Calculations with HSE06, carried out in the unnamed plane-wave code, are used to find the share of Ti replaced by Hf that brings the density of TiO2 (rutile) to 8.4 g/cm³, within 0.3 g/cm³. Runs exist for 0, 25, 50, 75 and 100 % only.

Starting at 0 % yields 4.3 g/cm³.

Too low a value at the very first setting, which lies at one end of the range, leaves settings on one side only. Of these, 50 % is tried next and gives 7.0 g/cm³.

A straight line through the last two runs reaches the target at about 76 %. The nearest available setting is 75 %, which gives 8.2 g/cm³.

With that, the result lies within the tolerance, and the search stops after three runs.